At what thickness of a film with (11-20) faces does Al3AsN2 (P3m1) reach a surface energy of 0.699 J/m², within 0.020 J/m²? Calculations with PBEsol in GPAW can answer that, as follows. Runs can be set up at 4.9, 6.5, 8.2 and 9.8 Å, but not at any setting other than these.

The first calculation is at 4.9 Å and yields 0.946 J/m².

At an end of the range, the first value was too high. There is nothing further out to try, so the search steps inward to 6.5 Å, where the value is 0.689 J/m².

That falls within the tolerance around the target, which ends the search.